This section looks for an electron affinity of 4.1 eV, to within 0.1 eV, among 14 films that contain iodine. The electron affinity of each candidate is computed separately with HSE06 in VASP 6.6.1. Before these calculations, all structures had been relaxed with PBEsol. For each candidate, the band gap from earlier calculations is given in the table.

| candidate | crystal structure | film | band gap (eV) |
|---|---|---|---|
| Cs2KI3(001) | – | 10 Å, Cs at the surface | 4.5 |
| Cs2WI2Cl4(110) | – | 7 Å, I at the surface | 0.3 |
| In2IBr(010) | Amm2 | 9.3 Å | 1.8 |
| AgIO4(100) | I-42m | 5.2 Å | 2.4 |
| BaIF(100) | P4/nmm | 9.2 Å | 4.6 |
| CsI(001) | rock salt | 7.6 Å | 4.9 |
| Cs2IF(100) | P4/mbm | 17.4 Å | 3.2 |
| KNa2I3(001) | – | 10 Å, Na at the surface | 4.5 |
| SrEuAsI(11-20) | R3m | 4.5 Å | 1.7 |
| Na3I2Br(11-20) | P-6m2 | 6.5 Å | 4.5 |
| Cs2PtI2Br4(110) | – | 8 Å, I at the surface | 1.7 |
| AgBiPI(11-20) | R3m | 8.1 Å | 1.2 |
| MgZnPI(11-20) | P3m1 | 8.5 Å | 2.5 |
| KNaI2(11-20) | R-3m | 9.4 Å | 4.4 |

The choice is guided by earlier results for films that contain iodine, in which a larger band gap mostly coincides with a smaller electron affinity.

The first candidate is Cs2KI3(001), with an electron affinity of 0.9 eV. Being below the target, this calls for a smaller band gap. AgBiPI(11-20), at 1.2 eV, gives 4.1 eV. This crystal satisfies the tolerance and is the one looked for, and the search concludes after two runs.